We search 11 crystals of space group Amm2 for a formation energy of -0.70 eV/atom, allowing 0.07 eV/atom. One candidate at a time is calculated with PBEsol in the unnamed plane-wave code. Each candidate comes with its mean atomic mass, which is already known:

| candidate | mean atomic mass (u) |
|---|---|
| VW2CN2 | 76.4 |
| Ni5AgAu7Sb3 | 134.1 |
| W2Si3Ge | 87.4 |
| Si5Pb3 | 95.3 |
| Ta2WMoC4 | 86.2 |
| Mn5FeSn2 | 71.0 |
| Ti3Nb3Si4 | 53.5 |
| ZrHfSn2Pb4O12 | 76.4 |
| RuWO5 | 52.1 |
| Li12Mn4SO11 | 18.3 |
| Ni3Pd2PtSi3 | 74.3 |

Earlier results hold a useful trend for crystals of space group Amm2. Their formation energies mostly rise with their mean atomic masses, so a higher mean atomic mass points to a higher formation energy, and this guides the choice.

The first candidate is RuWO5, with a formation energy of -1.62 eV/atom. This is too low, so the next candidate has a higher mean atomic mass: Ta2WMoC4, at 86.2 u. It gives -0.24 eV/atom. A straight line through the last two points reaches the target at a mean atomic mass near 74.8 u. Closest among the rest is Ni3Pd2PtSi3, with 74.3 u, giving -0.70 eV/atom. Its value matches the target of -0.70 eV/atom within the tolerance, so this is the crystal we were looking for.